# Screening crystals that contain lithium by minimum direct gap

Here we search among 11 crystals that contain lithium for one with a minimum direct gap of 2.1 eV, within 0.1 eV. Each candidate is calculated in turn with HSE06 in VASP. The crystal structures had been relaxed with r2SCAN before these calculations.

The mean atomic mass of each candidate is already known and is listed below.

```
candidate,mean atomic mass (u)
LiLaNb2O7 (I-4m2),40.3
Li2ZnSiS4 (Pmn2_1),29.4
Li2HfTeO6 (R3),41.6
LiTaCu2Te4 (P-42m),103.2
LiTaCu2S4 (P-42m),55.4
LiGaO2 (I4_1/amd),27.2
LiBS2 (I-42d),20.5
Li3SbO4 (P-43n),25.8
Li3SbS3 (R-3),34.1
Li5Cl2F3 (R-3m),16.3
LiTaCu2Se4 (P-42m),78.9
```

Earlier results for crystals that contain lithium show that those with a higher mean atomic mass mostly have a smaller minimum direct gap, and we use this to guide the choice.

LiTaCu2S4 goes first, with a minimum direct gap of 3.3 eV.

The result is above the target, so we pick a crystal with a higher mean atomic mass. LiTaCu2Se4, at 78.9 u, gives 2.8 eV.

The value is too high. LiTaCu2Te4 has a higher mean atomic mass, namely 103.2 u, so it comes next, giving 2.1 eV.

With this result inside the tolerance, the search has found its crystal after three runs.